Identifying a crystal with a prescribed shear modulus among crystals with the fluorite structure

The goal was to identify which of 8 crystals with the fluorite structure has a shear modulus of 25.19 GPa to within 1.00 GPa. For this purpose, the shear modulus was calculated with r2SCAN in GPAW 26.7.0, one candidate after another. Earlier calculations provide the mean nearest-neighbour distance for each candidate, and these values are collected in the following table.

| candidate | mean nearest-neighbour distance (Å) |
|---|---|
| PbCl2 | 3.028 |
| NiSi2 | 2.337 |
| PtSn2 | 2.808 |
| CoGe2 | 2.425 |
| SrCl2 | 3.027 |
| IrSi2 | 2.460 |
| BaCl2 | 3.185 |
| CaCl2 | 2.901 |

Since earlier results for crystals with the fluorite structure show that a lower shear modulus is mostly found where the mean nearest-neighbour distance is larger, the search was directed accordingly.

The search started with NiSi2, whose shear modulus comes out as 58.25 GPa. As the value lies above the target, the search continued with SrCl2, which has a larger mean nearest-neighbour distance of 3.027 Å and gives 15.17 GPa. A straight line through the last two results puts the target at a mean nearest-neighbour distance of about 2.867 Å. Of the candidates left, CaCl2 comes nearest, with 2.901 Å. It gives 14.73 GPa. Contrary to the rule of thumb, the result for CaCl2 moved away from the target, indicating that the mean nearest-neighbour distance is not the sole factor, and the search continued with the remaining candidates. As the value lies below the target, the search continued with IrSi2, which has a smaller mean nearest-neighbour distance of 2.460 Å and gives 24.60 GPa. With agreement within the tolerance, this crystal is the one sought, found after four runs.